Reaching a wanted band gap in LiGe2BiO6 (P4/mmm) by adjusting the pressure

We now ask at which pressure the band gap of LiGe2BiO6 (P4/mmm) reaches 2.41 eV, to within 0.04 eV, and we answer this with calculations using r2SCAN in the unnamed plane-wave code. The only settings at which we can run the calculation are 0, 3, 6, 9 and 12 GPa.

Our first run is made at 0 GPa and returns 1.68 eV.

The first run was made at one end of the range of settings, and its value came out too low. Only settings on one side of it are left to try, so we turn next to 3 GPa, which gives 1.87 eV.

A straight line through the last two runs reaches the target at about 11.5 GPa. The nearest available setting is 12 GPa, which gives 2.40 eV.

Since this is within the tolerance of the target, the search ends at this point.